We determine the strain along [001] under uniaxial stress for which the mean nearest-neighbour distance of Sn (I4_1/amd) comes to 3.0387 Å, within 0.0006 Å, by a sequence of calculations with r2SCAN in VASP. At settings other than -1, -0.5, 0, +0.5 and +1 %, no runs could be done.

The first run, at −0.5 %, gives 3.0445 Å.

The result exceeds the target, and one run alone does not show which way the setting should change. A second run at 0 % gives 3.0411 Å.

A straight line through the last two runs reaches the target at about +0.35 %. The nearest available setting is +0.5 %, which gives 3.0384 Å.

This result is close enough to the target of 3.0387 Å, so the search stops here, after three runs in total.